This search asks which of 12 crystals of space group Immm reaches a volume per atom of 11.227 Å³, with a tolerance of 0.500 Å³. The calculations use PBEsol in VASP 6.6.1 and treat the candidates one by one.

The table below gives the mean atomic mass of each candidate, a value we already know before the search begins.

\begin{tabular}{lr}
\hline
candidate & mean atomic mass (u) \\
\hline
CoNi2Si6 & 38.3 \\
Ca5Se4S & 54.8 \\
ZrHf3O8 & 62.9 \\
WMoSi2O8 & 38.7 \\
ZnNi4O5 & 38.0 \\
InCd3 & 113.0 \\
Li2TiO3 & 18.3 \\
CoCuAg2Sn2 & 95.9 \\
HfNb4N5 & 62.0 \\
SiGeSn2O8 & 38.8 \\
NbVRu2O8 & 39.5 \\
Mg2ZnO3 & 27.0 \\
\hline
\end{tabular}

We can let earlier results guide the search. Among crystals of space group Immm, those with a higher mean atomic mass have mostly also shown a larger volume per atom.

Our first choice is WMoSi2O8. Its volume per atom turns out to be 9.354 Å³.

That falls short of the target, so we move to a higher mean atomic mass and calculate Ca5Se4S (54.8 u). The result is 24.765 Å³.

From a linear estimate based on the last two results, the target lies at a mean atomic mass of about 40.7 u. Among those left, NbVRu2O8 is nearest (39.5 u) and gives 10.484 Å³.

At this point the search has come to an end without a match. Judging from the results so far and the rule that guided the search, the crystal we are looking for should have a mean atomic mass between 39.5 u and 54.8 u. However, none of the candidates we have not yet tried falls in that range, so there is nothing left to test. The closest result we obtained was that of NbVRu2O8, at 10.484 Å³, after three runs in total.